Tuning the volume per atom of Ba2HfTiO6 (P4/mmm) through the biaxial strain in the (100) plane

The volume per atom of Ba2HfTiO6 (P4/mmm) is to be brought to 13.06 Å³, within 0.03 Å³, by choice of the biaxial strain in the (100) plane. Runs at several settings are calculated with PET-OMAD-S+D3(BJ) in UPET. Only the settings -1.5, -0.75, 0, +0.75 and +1.5 % can be used for the runs.

At +1.5 %, a value of 13.51 Å³ is found in the first run. It is known that stretching a crystal usually gives it more volume. With the current value too high, the search was therefore moved to +0.75 %, which gave 13.36 Å³. Linear estimation from the last two runs points to about -0.75 %, so -0.75 % is used as the nearest setting. This yields 13.07 Å³. The target of 13.06 Å³ is reached within the tolerance. No further settings were tried.